The task is to find the pressure at which Si3N4 (P6_3/m) has a mean nearest-neighbour distance of 1.732 Å, within 0.001 Å, using PBE+D3(BJ) in SIESTA. The choice is limited to 0, 3, 6 and 9 GPa, since runs are possible only there.

At 0 GPa, the first run gives 1.740 Å. So far the result is too high, and pressure usually brings the atoms closer together. The search therefore continues with 6 GPa, giving 1.726 Å. By a straight line through the last two points the target lies at about 3.4 GPa. The run at 3 GPa, nearest to it, gives 1.733 Å. The result is within the tolerance, and no further run is needed.